### Biaxial strain in the (001) plane needed to reach a target mean nearest-neighbour distance in YSc2InN4 (Pmm2)

The task is to find the biaxial strain in the (001) plane at which YSc2InN4 (Pmm2) has a mean nearest-neighbour distance of 2.270 Å, to within 0.001 Å. The calculations use PBEsol in SIESTA 5.4.2. The runs were limited to 0, +0.8, +1.6 and +2.4 %, and any answer has to be chosen from among these settings.

The search starts at 0 %, and the value there is 2.261 Å.
The value so far is too low. Since stretching a crystal usually moves its atoms apart, the next setting to try is +0.8 %, which gives 2.270 Å.
The run at +0.8 % gives 2.270 Å, which meets the target. In total the search needed two runs.